Screening crystals that contain gallium by volume per atom

Task: among 12 crystals that contain gallium, find one with a volume per atom of 12.580 Å³, within 0.800 Å³. I compute one candidate at a time, using MACE-MPA-0 in MACE.

Known mean atomic mass for all candidates:

```
candidate	structure	mean atomic mass (u)
Al2Ga2P3N	R3m	37.54
ScAlGa2N4	P2/m	33.43
GaAgTe2	R-3m	108.20
ScGaIn2O6	R3	44.03
AlGa2As3	P3m1	65.20
AlGa2InBi2As2	Pm	106.13
Al2GaAs3	Imm2	58.08
AlGaInSb3	Pmn2_1	96.13
Sr3La3Ga2O10	Fmm2	54.39
GaAlP2	P-4m2	39.66
GaFeCo2	Heusler	60.86
NbGaO4	P2_1/c	37.77
```

Among crystals that contain gallium, a higher mean atomic mass has mostly gone with a larger volume per atom in earlier results. This guides my choice. I start with GaAgTe2. Its volume per atom comes out at 25.372 Å³. That is above the target. Next is GaFeCo2, with a lower mean atomic mass of 60.86 u. Result: 11.797 Å³. So this is the one, and I stop here.